We want to know at which strain along [11-20] under uniaxial stress the volume per atom of Ag2O (CdI2 type) comes to 14.752 Å³, allowing a deviation of 0.007 Å³. Calculations with PBE in the unnamed code give the answer. The runs can only be made at the following settings: -2, -1, 0, +1 and +2 %.

A first calculation at 0 % yields 14.697 Å³. To correct a value that is too low, we use the fact that stretching a crystal usually gives it more volume. This leads to +1 %, and the run gives 14.737 Å³. We are closer now, but not yet there. Going further in the same direction, to +2 %, yields 14.774 Å³. Since +1 % and +2 % are neighbours and their results bracket 14.752 Å³ without either being close enough, no setting satisfies the tolerance. We report +1 % as the closest, with 14.737 Å³, and note that linear interpolation gives about +1.4 % for the target.